We ask at which pressure the lattice parameter c of AlGa2In3P6 (Pm) reaches 11.9516 Å, within 0.0100 Å. r2SCAN calculations in VASP 6.6.1 answer this. Calculations are available only at 0, 1.5, 3 and 6 GPa.

A first run at 0 GPa yields 12.0510 Å. The current result is too high. It is known that pressure usually shortens the lattice parameters. The search therefore moves to 1.5 GPa, which gives 11.9776 Å.

This moves toward the target but falls short. At 6 GPa, further on, the result is 11.7912 Å. Runs at 1.5 GPa and 6 GPa bracket the target. We try 3 GPa, between them, and obtain 11.9091 Å. No setting meets the tolerance. The target of 11.9516 Å lies between the results for 1.5 GPa and 3 GPa, two neighbouring settings. The closer one is 1.5 GPa, with 11.9776 Å. A straight line between the two results reaches the target near 2.1 GPa.